I searched for the pressure that gives Ge2NF (Aem2) a band gap of 1.585 eV, accepting a deviation of 0.010 eV. All runs used PBE0@PBE with GPAW 26.7.0. The crystal structures had been relaxed with rev-vdW-DF2 before these calculations. No settings other than 0, 1.5, 3 and 4.5 GPa can be used for the runs.

At 0 GPa, the calculation gives 1.792 eV. Since the starting point was an extreme setting and the result was too high, the search can only move in one direction. The next candidate is 3 GPa, and it yields 1.589 eV. This lies within the tolerance, so the search ends here.